For Fe (bcc), we look for the strain along [110] under uniaxial stress that gives a volume per atom of 10.500 Å³ within 0.005 Å³, using LDA calculations in VASP. We restrict the calculations to the settings 0, +0.75, +1.5 and +2.25 %, since the setup admits no others.

We begin with a run at 0 %. It gives 10.398 Å³. So far the value is too low. We know that stretching a crystal usually gives it more volume. The next run therefore uses +0.75 % and returns 10.430 Å³. A straight line through the last two runs reaches the target at about +2.39 %. The nearest available setting is +2.25 %, and it gives 10.501 Å³. At +2.25 % the value is 10.501 Å³, close enough to 10.500 Å³. The search takes three runs.